From 11 crystals of three elements, a crystal is to be identified whose effective electron mass is 0.301 mₑ, within 0.030 mₑ. The effective electron mass is obtained one candidate at a time from r2SCAN calculations in GPAW 26.7.0. The structures entering these calculations were taken from an earlier relaxation with PBE.

Earlier calculations provide the band gap for every candidate, as shown below.

| candidate | structure | band gap (eV) |
|---|---|---|
| Mg2GeO4 | P-3m1 | 4.024 |
| InB3N4 | P-43m | 3.865 |
| LaAlO3 | cubic perovskite | 3.968 |
| CsMgCl3 | P6_3/mmc | 5.886 |
| Al3AsP2 | P3m1 | 1.711 |
| ZnCdTe2 | P3m1 | 1.124 |
| Cs2NiF6 | Fm-3m | 2.387 |
| ZrGeO4 | P-4m2 | 1.345 |
| GaInN2 | Cm | 0.701 |
| ZnSiN2 | P3m1 | 1.052 |
| LiGaO2 | P4_12_12 | 3.796 |

Earlier results for crystals of three elements show that those with a larger band gap mostly have a larger effective electron mass. This guides the choice of candidates.

For LiGaO2, the first candidate, the calculation gives 0.413 mₑ. The result lies above the target. The next choice is therefore Cs2NiF6, whose band gap of 2.387 eV is smaller. Its result is 5.391 mₑ. Against the rule of thumb, the result for Cs2NiF6 lies further from the target. Evidently the band gap does not account for everything, and the search goes on. Since the value is too high, a candidate with a smaller band gap is chosen, namely ZnSiN2 (1.052 eV). The calculation gives 0.247 mₑ. The last two results suggest, by a linear estimate, a band gap of about 1.066 eV. ZnCdTe2 is closest among those left, at 1.124 eV. It yields 0.100 mₑ. For ZnCdTe2, the result moved in the wrong direction, which shows that the band gap is not the sole guide. The search is continued. Since the value is too low, a candidate with a larger band gap is chosen, namely ZrGeO4 (1.345 eV). The calculation gives 0.281 mₑ. The result matches the target of 0.301 mₑ within the tolerance, so this crystal is the one looked for, found after five runs.